The volume per atom of Mn2AlB2 (Cmmm) as a function of pressure

Calculations with MACE-MPA-0 in MACE serve to find the pressure that brings the volume per atom of Mn2AlB2 (Cmmm) to 8.948 Å³, to within 0.010 Å³. Calculations are available only at 0, 2.5, 5 and 7.5 GPa, so the answer must be chosen from these settings.

At 0 GPa, the starting point, the result is 9.040 Å³. It is known that pressure lowers the volume per atom. The present value is too high, so the search moves to 5 GPa and obtains 8.859 Å³. A straight line through the two latest results gives about 2.5 GPa for the target. The nearest available setting, 2.5 GPa, yields 8.947 Å³. This agrees with the target of 8.948 Å³ within the tolerance, so the search ends after three runs.

All runs discussed so far are collected in the following table in chronological order.

| pressure (GPa) | volume per atom (Å³) |
|---|---|
| 0 | 9.040 |
| 5 | 8.859 |
| 2.5 | 8.947 |